Volume per atom of C (diamond) as a function of biaxial strain in the (001) plane

This memo describes a search for the biaxial strain in the (001) plane at which C (diamond) has a volume per atom of 5.749 Å³, with a tolerance of 0.020 Å³. The calculations use PET-MAD-S 1.6 in UPET. Calculations are available only at the following settings: 0, +1.2, +2.4 and +3.6 %.

At 0 %, the initial run gives 5.622 Å³. With the result too low, the next setting is chosen on the side indicated by physics: stretching a crystal usually gives it more volume. The run at +1.2 % returns 5.739 Å³. This meets the tolerance, and the search is complete after two runs.